### Worked exercise: finding the pressure that gives NiCu3 (Cmmm) a chosen lattice parameter a

We want the pressure at which NiCu3 (Cmmm) has a lattice parameter a of 2.660 Å. A deviation of up to 0.001 Å is acceptable. The calculations use r2SCAN in GPAW. The calculations are limited to the settings 0, 1.5, 3, 4.5 and 6 GPa.

Start with a run at 0 GPa. This gives 2.664 Å.

The value so far is too high. We know that pressure usually shortens the lattice parameters. This tells us which side to search. The next setting is 1.5 GPa, and it gives 2.660 Å. We are done. The setting 1.5 GPa gives 2.660 Å, which meets the target of 2.660 Å. In total we needed two runs.